Determination of the biaxial strain in the (0001) plane that gave C (R-3m) the wanted in-plane stress

At which biaxial strain in the (0001) plane does the in-plane stress of C (R-3m) come to -16.584 GPa, within 3.000 GPa? rev-vdW-DF2 calculations in Quantum ESPRESSO 7.5 were used to find out. Runs were possible only at -2.4, -1.2, +1.2 and +2.4 %.

Run one was done at +2.4 % and gave 25.923 GPa. The last result was too high. The next setting, +1.2 %, was chosen on the side indicated by the fact that more stretching needs more tensile stress. It gave 13.767 GPa. The step had not gone far enough. Going on to -2.4 % gave -33.205 GPa. The last two runs, joined by a straight line, indicated about -1.1 %. At -1.2 %, the closest available, the result was -15.609 GPa. This satisfied the target value, -16.584 GPa, within the tolerance. The search was stopped after four runs.

A complete log of the runs, in order of execution, follows.

```
strain (%)  in-plane stress (GPa)
2.4                        25.923
1.2                        13.767
-2.4                      -33.205
-1.2                      -15.609
```